Let us find the share of S replaced by Se at which BiSbS3 (R3m) reaches a formation energy of -0.3891 eV/atom, to within 0.0030 eV/atom. We try settings one at a time, calculating each with UPET at the PET-OMat-S+D3(BJ) level. Only the settings 0, 33.3, 66.7 and 100 % are open to us, so we work with these.

We start at 0 %. The result is -0.4033 eV/atom. We began at one end of the range and got a value below the target. The search can only continue in one direction now. Trying 66.7 % gives -0.3423 eV/atom. The results at 0 % and 66.7 % lie on either side of the target. A run at 33.3 %, between them, gives -0.3907 eV/atom. That meets the target: at 33.3 %, the value is -0.3907 eV/atom, which is close enough to -0.3891 eV/atom. The search took three runs. An interpolation between the runs shows that exactly -0.3891 eV/atom would come at about 34.4 %.